Among 14 crystals of three elements, we seek one with a density of 5.70 g/cm³ within 0.20 g/cm³. The calculations use r2SCAN as implemented in VASP 6.6.1, one candidate at a time. The table below lists the known mean atomic mass of each candidate.

| candidate | structure | mean atomic mass (u) |
|---|---|---|
| GaHO2 | Pmn2_1 | 25.68 |
| Sn2TeSe | R-3m | 111.00 |
| Ca2Co2O5 | P4/mmm | 30.89 |
| Y2Br3N | Ibam | 71.92 |
| Ag2MoO4 | spinel | 53.67 |
| Cd4Te3Se | P-4m2 | 113.93 |
| TiSiO4 | Cmc2_1 | 23.32 |
| CsReO4 | I4_1/amd | 63.85 |
| LiAlGe | P4/nmm | 35.52 |
| In3Sb2P | Pmm2 | 103.16 |
| GeSnPb2 | P3m1 | 151.44 |
| KWO3 | cubic perovskite | 54.19 |
| Au3PdSn | P3m1 | 163.21 |
| K2MoO4 | spinel | 34.02 |

Among crystals of three elements, those with a higher mean atomic mass mostly have a higher density, according to earlier results. The search uses this trend.

We compute GeSnPb2 first and obtain 7.19 g/cm³. The value lies above the target, so we move to a lower mean atomic mass. Cd4Te3Se has 113.93 u and gives 5.62 g/cm³. This lies within the tolerance, so this crystal is the one looked for.